### Finding the strain along [1-100] under uniaxial stress that gives NiO (R-3m) a chosen transverse strain

Goal: find the strain along [1-100] under uniaxial stress at which the transverse strain of NiO (R-3m) equals 0.44 % to within 0.08 %. Method: PBEsol calculations in SIESTA. Runs can be done at -2, -1, +1 and +2 %, and at no other setting.

We start at +1 %. The result is -0.41 %.

The next run uses -1 % and gives 0.39 %. This choice follows from two facts: the value so far is too low, and a crystal that is stretched in one direction usually shrinks across it. This lies within the tolerance around the target, and the search is complete after two runs.